Starting from 10 crystals that contain niobium, candidates were calculated one by one with mBJ in VASP to find one with an effective hole mass of 1.912 mₑ, within 0.070 mₑ. The structures used here had first been relaxed with PBE.

Values of the band gap were available from earlier calculations for all candidates. They are collected in the table below.

```
candidate           band gap (eV)
Li2TaNbO6 (R-3)             3.675
KNbS3 (R3m)                 0.812
KLiTaNbO6 (R3)              3.469
KLiNb2O6 (R3)               3.387
TaNbAg2O6 (P4/m)            1.537
TaNbN2 (Imm2)               0.641
Lu2TaNbO8 (P2)              4.585
LuNbO4 (P-4m2)              2.810
TaNbSb2O10 (P1)             3.231
NbGaPb2O6 (P4/mmm)          1.799
```

The choice of the next candidate was guided by earlier results for crystals that contain niobium: in these, a larger band gap was mostly found together with a larger effective hole mass.

The first candidate was Li2TaNbO6, with an effective hole mass of 2.314 mₑ.

Being too high, this pointed to a crystal with a smaller band gap. The choice was TaNbSb2O10, with 3.231 eV, and it gave 4.445 mₑ.

Against expectation from the band gap, the result for TaNbSb2O10 moved away from the target. The search continued with other candidates. To bring the value down, a smaller band gap was needed. TaNbN2, with a band gap of 0.641 eV, came next and gave 0.209 mₑ.

The straight line through the two latest results met the target at a band gap of about 1.682 eV, and NbGaPb2O6, at 1.799 eV, was the nearest candidate left. It gave 0.619 mₑ.

Since the value was too low, LuNbO4 was calculated next, as its band gap of 2.810 eV was larger. The result was 1.931 mₑ.

This was the crystal that had been looked for, and the search ended after five runs.